To find a band gap of 4.454 eV within 0.200 eV among 11 crystals that contain oxygen, candidates are calculated one at a time with LDA in GPAW with local orbitals. Structural relaxation was carried out beforehand with PBEsol.

The mean atomic mass of each candidate is already known:

```
candidate,structure,mean atomic mass (u)
Cu2O,Pn-3m,47.7
LiIO3,P6_3,36.4
GePbO4,Cmmm,57.3
BPO4,I-4,17.6
Si2SnO6,C222,30.1
AlPO4,I-4,20.3
SiGe2SnO8,P-1,35.0
Ba2SrP2O8,R-3m,42.5
Si2GeO6,C222,25.0
Si2GeO6,C2,25.0
ZrHfSi2O8,I-4m2,37.8
```

Earlier results for crystals that contain oxygen show that those with a higher mean atomic mass mostly have a smaller band gap, which guides the choice.

We start with SiGe2SnO8, whose band gap comes out as 1.523 eV.

Too low. The next candidate has a lower mean atomic mass: AlPO4, at 20.3 u, gives 5.987 eV.

This is too high, so a crystal with a higher mean atomic mass follows: Si2SnO6 (30.1 u), which gives 3.200 eV.

Being too low, the result calls for a lower mean atomic mass. Si2GeO6 (C222), with 25.0 u, gives 4.571 eV.

This crystal matches the target of 4.454 eV within tolerance and is the one sought, found after four runs.